**Searching among crystals that contain zinc for a crystal with a chosen band gap**

Calculations at the PBE+D3(BJ) level in CP2K 2026.2 are used here to find, one by one, which of 13 crystals that contain zinc has a band gap of 1.13 eV, within 0.09 eV. As input, the calculations used structures previously relaxed with PBEsol.

For all candidates the mean atomic mass is known in advance, as the table shows.

<table>
<tr><th>candidate</th><th>structure</th><th>mean atomic mass (u)</th></tr>
<tr><td>ZnCO3</td><td>R-3c</td><td>25</td></tr>
<tr><td>Zn5Te2S3</td><td>C2</td><td>68</td></tr>
<tr><td>MgZnO2</td><td>Cm</td><td>30</td></tr>
<tr><td>MgZn2CdO4</td><td>Cm</td><td>41</td></tr>
<tr><td>Mg2Zn2Te3S</td><td>Pm</td><td>74</td></tr>
<tr><td>ZnTe</td><td>wurtzite</td><td>96</td></tr>
<tr><td>ZnAg</td><td>C2/m</td><td>87</td></tr>
<tr><td>ZnS</td><td>wurtzite</td><td>49</td></tr>
<tr><td>La4MgZnO8</td><td>Cmmm</td><td>55</td></tr>
<tr><td>ZnCdSn2O4</td><td>Pmm2</td><td>60</td></tr>
<tr><td>Zn2SeS</td><td>R-3m</td><td>60</td></tr>
<tr><td>SrZn2Sb2</td><td>P-3m1</td><td>92</td></tr>
<tr><td>Zn3TeO6</td><td>R3</td><td>42</td></tr>
</table>

For crystals that contain zinc, earlier results indicate that band gap mostly falls where mean atomic mass is higher. The search uses this to pick candidates.

A first calculation on Mg2Zn2Te3S yields 0.57 eV.

Too low. Next is ZnCdSn2O4, whose mean atomic mass of 60 u is lower, with a result of 1.20 eV.

This crystal is the one that was looked for, and the search ends here.